### A crystal with a chosen mean nearest-neighbour distance among crystals that contain selenium

Using SevenNet-0 in SevenNet, we calculate the mean nearest-neighbour distance of 12 crystals that contain selenium one after another until one reaches 2.4181 Å within 0.0200 Å. The following table gives the mean atomic mass of each candidate, available before the search.

```
candidate            mean atomic mass (u)
ZrHf2TiSe8 (I-42m)                   94.0
Zn3HgSe4 (P3m1)                      89.1
FeSbSe3 (R3c)                        82.9
Zr2SeN (P4/mmm)                      68.9
Cd2SeO (R-3m)                        79.9
GeSb2Te2Se2 (I-4m2)                 104.2
AlInSe3 (R-3)                        75.7
LiAlSe2 (R3m)                        48.0
Fe4Se3S3 (R32)                       55.6
Ga4Ge2SeS (I-4)                      66.9
SnPb2SeS2 (Cm)                      112.7
ZnCd3Se4 (P-43m)                     89.8
```

The choice follows a trend from earlier results for crystals that contain selenium: those with a higher mean atomic mass mostly show a larger mean nearest-neighbour distance.

1. A first calculation for AlInSe3 gives 2.5794 Å.
2. This is too high, so we turn to a crystal with a lower mean atomic mass: Fe4Se3S3, with 55.6 u, gives 2.3066 Å.
3. The straight line through the last two results meets the target at a mean atomic mass of about 63.8 u, so Ga4Ge2SeS, with 66.9 u, comes next. It gives 2.4712 Å.

Search terminated without result. From the results so far and the search rule, the sought crystal should have a mean atomic mass between 55.6 u and 66.9 u. None of the untried candidates falls in this interval. Closest value obtained: 2.4712 Å, for Ga4Ge2SeS.